For Ge4TeSe2S (Pm), the strain along [010] under uniaxial stress that gives a minimum direct gap of 0.558 eV, within 0.010 eV, is sought here with rev-vdW-DF2 in Quantum ESPRESSO 7.5. Calculations can be carried out only at the following settings: 0, +1.5, +3 and +4.5 %.

The first run, at 0 %, gives 0.653 eV.

With the first run at the end of the available range and its result too high, all remaining candidates lie on one side. +3 % is tried next and gives 0.535 eV.

The target lies between the results at 0 % and +3 %, so the next run is at +1.5 %, between the two. It gives 0.597 eV.

Since +1.5 % and +3 % are adjacent settings whose results enclose the target of 0.558 eV, no further setting can be tried, and neither result is within the tolerance. The closest value is 0.535 eV, from +3 %. By linear interpolation, the target would be reached at about +2.4 %.